Tuning the mean nearest-neighbour distance of GaInAs2 (R3m) by strain along [0001] under uniaxial stress

This search concerns GaInAs2 (R3m): which strain along [0001] under uniaxial stress gives a mean nearest-neighbour distance of 2.517 Å, within 0.001 Å? Each run is a SevenNet-0+D3(BJ) calculation in SevenNet 0.13.0. The settings available for the runs are 0, +0.5, +1 and +1.5 %, and no others.

At +1.5 %, the first result is 2.520 Å.

So far the result is too high. We know that stretching a crystal usually moves its atoms apart, so the next run uses +1 %. It gives 2.517 Å. This is within the tolerance, so the search ends here.